At which pressure does the lattice parameter c of Rh5B4 (P6_3/mmc) come to 20.003 Å, to within 0.010 Å? Calculations with PBEsol in GPAW are used to find out. Only the settings 0, 2, 4 and 6 GPa can be run.

Run 1 at 6 GPa gives 19.929 Å. Given that the present value is too low and that pressure usually shortens the lattice parameters, the appropriate next setting is 2 GPa. It gives 20.072 Å. A linear estimate from the last two points puts the target near 3.9 GPa. The run at 4 GPa, the closest available setting, gives 19.999 Å. The deviation from the target is within the tolerance, which ends the search.